The question is this. At which thickness of a film with (001) faces does the density of states near the Fermi level of CoNi2Si6 (Immm) reach 0.211 states/eV per atom, within 0.020 states/eV per atom? Calculations with PBEsol in VASP will answer it. Runs are possible at 5.7, 11.3, 17 and 22.6 Å, and at no other setting.

The search starts at 5.7 Å, which gives 0.542 states/eV per atom.

The value from the first run is too high. That run used the outermost setting, so nothing lies further in that direction. We therefore turn to 11.3 Å, and obtain 0.213 states/eV per atom.

The target of 0.211 states/eV per atom is thus met. The search required two runs.